This search concerns Y2O3 (P-42_1c). We want the biaxial strain in the (110) plane at which its minimum direct gap is 3.81 eV, within 0.01 eV. All runs use r2SCAN in VASP 6.6.1. Only the settings 0, +0.8, +1.6 and +2.4 % can be used for the runs.

We start at 0 %. The result is 3.92 eV. The first setting was at the edge of the range. Its result is too high. The remaining settings all lie on one side of it. Next comes +1.6 %, which gives 3.85 eV. We draw a straight line through the last two results. It meets the target at about +2.51 %. We run at +2.4 %, the closest setting we have, and get 3.81 eV. That meets the target of 3.81 eV. No more runs are needed.